This memo describes a search among 15 crystals that contain gallium for one with a maximum zone-centre phonon frequency without LO shift of 288.5 cm⁻¹, within 5.0 cm⁻¹. Candidates are calculated one by one with PBE+D3(BJ) in GPAW 26.7.0.

The candidates and their bulk modulus, as obtained in earlier calculations, are listed in the table below.

| candidate | structure | bulk modulus (GPa) |
|---|---|---|
| Ga3InSe4 | P3m1 | 30.10 |
| GaSb | zinc blende | 51.14 |
| Ga3InSe2S2 | P3m1 | 31.93 |
| GaIn3TeSe3 | P3m1 | 27.20 |
| GaP | zinc blende | 86.08 |
| Ga2TeSe | P-3m1 | 29.24 |
| GaInTeSe | P3m1 | 26.88 |
| GaSe | P6_3/mmc | 31.71 |
| Ga3InS4 | P3m1 | 33.66 |
| GaInSe2 | P6_3mc | 29.15 |
| Al2GaAs2P | I-4m2 | 77.16 |
| GaInS2 | P3m1 | 32.53 |
| Ga2TeSe | P3m1 | 29.45 |
| Ga4Te3Se | P3m1 | 28.17 |
| Ga3InTe4 | P3m1 | 25.91 |

For crystals that contain gallium, earlier results indicate that the maximum zone-centre phonon frequency without LO shift is mostly higher where the bulk modulus is higher. This trend is used to select the next candidate.

1. The search begins with GaIn3TeSe3. Its maximum zone-centre phonon frequency without LO shift is calculated as 252.5 cm⁻¹.
2. The result lies below the target, so Ga3InS4 is taken next because of its higher bulk modulus of 33.66 GPa. It gives 355.9 cm⁻¹.
3. Using a linear estimate from the last two results, the target corresponds to a bulk modulus of about 29.45 GPa. Ga2TeSe (P3m1) is closest with 29.45 GPa, and its calculation yields 293.3 cm⁻¹.

The search is therefore complete, with this crystal as the result after three runs.